Tuning the maximum zone-centre phonon frequency without LO shift of SiO2 (P3_221) through the shear strain between [1-100] and [0001]

We look for the shear strain between [1-100] and [0001] that brings the maximum zone-centre phonon frequency without LO shift of SiO2 (P3_221) to 1187 cm⁻¹ (tolerance 2 cm⁻¹), calculating with HSE06 in the unnamed plane-wave code. The choice is limited to 0, +2.25, +4.5 and +6.75 %. Settings in between can't be run.

At 0 %, the result is 1182 cm⁻¹.

We started at the end of the range, and the result came out too low. That leaves settings on one side only. Next is +4.5 %, which gives 1201 cm⁻¹.

The target lies between the results at 0 % and +4.5 %, so the next run is at +2.25 %. It gives 1188 cm⁻¹.

That is within the tolerance, so the search stops here.

An interpolation between the runs suggests that 1187 cm⁻¹ is hit exactly at about +1.88 %.